Finding the shear strain between [110] and [001] that gives OsSi (CsCl type) the wanted maximum zone-centre phonon frequency without LO shift

This search concerns OsSi (CsCl type). We want the shear strain between [110] and [001] at which its maximum zone-centre phonon frequency without LO shift is 287.30 cm⁻¹, within 3.00 cm⁻¹. All runs use PBEsol in VASP 6.6.1. The available settings are 0, +1.5, +3 and +4.5 %. No other values can be used.

We start at 0 %. The result is 248.56 cm⁻¹. The first setting was at the edge of the range. Its result is too low. The remaining settings all lie on one side of it. Next comes +3 %, which gives 285.81 cm⁻¹. That meets the target of 287.30 cm⁻¹. No more runs are needed.